# Following the density of WC (R3m) as the biaxial strain in the (0001) plane changes, up to the target value

We want the biaxial strain in the (0001) plane at which WC (R3m) has a density of 16.1 g/cm³, give or take 0.1 g/cm³. To find it we run vdW-DF-C09 calculations with SIESTA. Keep in mind, though, that runs are possible at -3.6, -2.4, -1.2 and 0 % and nowhere in between.

Beginning at 0 %, the result is 15.6 g/cm³. What we have so far is too low. Physics helps here: stretching a crystal usually lowers its density. Following that, the next setting is -1.2 %, and it gives 15.9 g/cm³. Following a straight line through the last two results lands us near -2.0 %. Running at the closest setting, -2.4 %, we get 16.1 g/cm³. That result is within the tolerance, and the search ends.

The following table lists each of these runs, from the first one to the last.

```
strain (%)  density (g/cm³)
0                      15.6
-1.2                   15.9
-2.4                   16.1
```